PET-OMAD-S calculations in UPET 0.3.1 are used to find the biaxial strain in the (001) plane that gives LiZnFe2As2 (Pmma) a density of 6.52 g/cm³. A result within 0.01 g/cm³ counts as a match. Runs are available only at -1, 0, +1 and +2 %.

The first calculation is done at 0 %. It gives 6.69 g/cm³.

So far the result is too high. Since stretching a crystal usually lowers its density, the search moves to +1 %. The value there is 6.60 g/cm³.

A straight line through the last two runs reaches the target at about +1.9 %. The nearest available setting is +2 %. It gives 6.52 g/cm³.

This lies close enough to the target of 6.52 g/cm³. The search stops after three runs.